### Crystals that contain silver: a search by elastic constant C13

The question is which of 15 crystals that contain silver has an elastic constant C13 of 19.30 GPa, to within 4.00 GPa. To answer it, we calculate the elastic constant C13 candidate by candidate, using MACE-MPA-0 in MACE. The table below lists the formation energy for each candidate, taken from earlier calculations.

```
candidate,formation energy (eV/atom)
Na3AgO2 (R-3c),-1.0451
Mn2GaAgTe4 (I-42m),-0.2484
Ag3Au3Sn2 (P-6m2),-0.0584
CoCu2Ag3Sn2 (R3m),0.1943
Cu5Ag (P4/mmm),0.0516
LiTi2Ag (P4mm),-0.0381
NiCu2Ag (P4/mmm),0.1364
In5Ag (P4/mmm),0.0001
Mn2NiAg (P4/mmm),0.1060
Zr4CoAg (I422),-0.0593
Ni2Cu3AgSn2 (R3m),0.0507
LiAg3O2 (R-3m),-0.5938
Ti2AgSbO6 (R3),-2.2670
MgAg (R-3m),-0.1294
ZnAgPt2 (P4/mmm),-0.2442
```

Here is a helpful pattern from earlier results: among crystals that contain silver, the formation energy and the elastic constant C13 mostly rise together. So we let the formation energy guide our choice.

1. The first candidate is CoCu2Ag3Sn2, which gives 68.16 GPa.
2. The value is above the target. We move to a lower formation energy and pick LiAg3O2, with -0.5938 eV/atom, which gives 52.52 GPa.
3. To bring the value down, we go to a crystal with a lower formation energy: Na3AgO2, at -1.0451 eV/atom. This gives 26.24 GPa.
4. Since the result is too high, the next candidate should have a lower formation energy. We take Ti2AgSbO6 (-2.2670 eV/atom) and get 16.71 GPa.

This is the one we were after, with the target of 19.30 GPa met, and the search ends after four runs.